## Locating a desired value of lattice parameter a among crystals with the cubic perovskite structure

The question is which of 10 crystals with the cubic perovskite structure has a lattice parameter a of 5.95 Å, within 0.08 Å. The lattice parameter a is calculated with PBE+D3(BJ) in VASP, one candidate at a time.

Each candidate's mean atomic mass, which is known in advance, appears in the following table.

```json
[
  {"candidate": "KMgF3", "mean atomic mass (u)": 24.08},
  {"candidate": "CaLiF3", "mean atomic mass (u)": 20.80},
  {"candidate": "CsSnI3", "mean atomic mass (u)": 126.46},
  {"candidate": "CsSnBr3", "mean atomic mass (u)": 98.27},
  {"candidate": "CsPbCl3", "mean atomic mass (u)": 89.29},
  {"candidate": "CsPbBr3", "mean atomic mass (u)": 115.96},
  {"candidate": "SrTiO3", "mean atomic mass (u)": 36.70},
  {"candidate": "BaTiO3", "mean atomic mass (u)": 46.64},
  {"candidate": "SrNbO3", "mean atomic mass (u)": 45.70},
  {"candidate": "HfPbO3", "mean atomic mass (u)": 86.74}
]
```

The choice was guided by earlier results for crystals with the cubic perovskite structure, in which a higher mean atomic mass usually accompanied a larger lattice parameter a. The initial candidate, HfPbO3, has a calculated lattice parameter a of 4.13 Å. The result lies below the target, and the search moves to a higher mean atomic mass. For CsPbBr3 (115.96 u) the calculation yields 5.93 Å. Its result meets the target of 5.95 Å within the tolerance, which identifies it as the crystal sought.